This search uses PBE+U in VASP 6.6.1 to calculate the formation energy of 10 crystals that contain germanium, one at a time, until one comes to -2.064 eV/atom within 0.070 eV/atom.

The table below gives the known mean atomic mass of each candidate.

| candidate | structure | mean atomic mass (u) |
|---|---|---|
| GdPtGe2 | Immm | 124.40 |
| Rb3CrGe2O7 | P6_3/mmc | 43.51 |
| Li4Eu7Hg4Ge10 | Cmmm | 104.81 |
| YFeGe2O7 | C2/m | 36.55 |
| Mn2ZnGe2O7 | P-42_1m | 36.04 |
| Gd2Ge2Pb | P4/mbm | 133.39 |
| CoNi3Ge2O8 | Pmc2_1 | 36.30 |
| GdCo2Ge | Pnma | 86.94 |
| Na2MnGe3O9 | P6_3/m | 30.85 |
| EuHf3Mn4Ge4 | Pm | 99.81 |

In earlier results for crystals that contain germanium, a higher formation energy mostly came with a higher mean atomic mass, so the mean atomic mass serves as a guide.

The search opens with YFeGe2O7, and the result is -2.486 eV/atom. That is too low, so a crystal with a higher mean atomic mass is next: Rb3CrGe2O7, whose mean atomic mass is 43.51 u. It gives -2.068 eV/atom. This is the crystal we were looking for, found after two runs.